**Which strain along [0001] under uniaxial stress gives Ga2InN3 (R3) the minimum direct gap we want**

This search looks for the strain along [0001] under uniaxial stress that gives Ga2InN3 (R3) a minimum direct gap of 0.768 eV, within 0.008 eV. All runs use WC in GPAW 26.7.0. All geometries were relaxed with r2SCAN beforehand. Only a fixed set of settings is available for runs, namely -0.8, 0, +0.8 and +1.6 %.

Our first run is at 0 %, with a result of 0.826 eV.

The value is too high, but one run does not show the direction. We try -0.8 % next and get 0.876 eV.

From a straight line through the last two points, the target should be at roughly +0.93 %. At +0.8 %, the nearest setting, we get 0.773 eV.

With that, the result is inside the tolerance and no further runs are needed.